## Finding the strain along [111] under uniaxial stress that gives PbO2 (Pa-3) the wanted band gap

Question: which strain along [111] under uniaxial stress brings the band gap of PbO2 (Pa-3) to 6.787 eV, within 0.009 eV? We use Hartree-Fock calculations in VASP 6.6.1 to find out. The crystal structures were relaxed beforehand with another method, r2SCAN. You can run the calculation at 0, +1, +2 and +3 %, but at no other setting.

Run 1 is at 0 %. We get 6.843 eV.
The result of the first run, at an end setting, is too high. This leaves settings on one side only. So +2 % is the next choice. It gives 6.721 eV.
From the last two runs, a straight line points to about +0.9 %. We use +1 %, the nearest available setting. The result is 6.783 eV.
We are close enough to 6.787 eV now, so we stop. In total we made three runs.